# Searching crystals of space group I4/m that contain oxygen for the desired minimum direct gap

This section follows a search through 8 crystals of space group I4/m that contain oxygen for a minimum direct gap of 1.50 eV, with a tolerance of 0.05 eV, where each candidate was calculated in turn with r2SCAN+D3(BJ) in the unnamed plane-wave code.

Previous calculations supply the formation energy for all candidates, listed in the table that follows.

```
candidate  formation energy (eV/atom)
Sr2ZnMoO6                       -2.63
ZnGa2SiO6                       -1.76
ZnAl2SiO6                       -2.15
Sr2MgMoO6                       -2.95
Sc2ZnSiO6                       -2.90
Sr2HfSnO6                       -3.13
Sr2CaMoO6                       -2.97
ZnIn2SiO6                       -1.92
```

Since earlier results for crystals of space group I4/m that contain oxygen mostly pair a higher formation energy with a smaller minimum direct gap, candidates were chosen with this in mind.

1. Starting with ZnAl2SiO6, the calculation yields 2.67 eV.
2. To bring the value down, the search moves to a higher formation energy and takes ZnGa2SiO6 (-1.76 eV/atom), which gives 1.52 eV.

This crystal meets the target within the tolerance and ends the search.